The question was at which biaxial strain in the (001) plane the band gap of KNbO3 (cubic perovskite) reached 2.68 eV, within 0.01 eV. We answered it with HSE06 calculations in VASP. The geometries came from an earlier relaxation with PBE. Runs were possible only at 0, +1, +2 and +3 %.

First we tried 0 %. That gave 2.75 eV. The first run had used the setting at one end of the range. Its result was too high. Only settings on one side were left. The next was +1 %. It gave 2.68 eV. That met the tolerance. The search was over after two runs.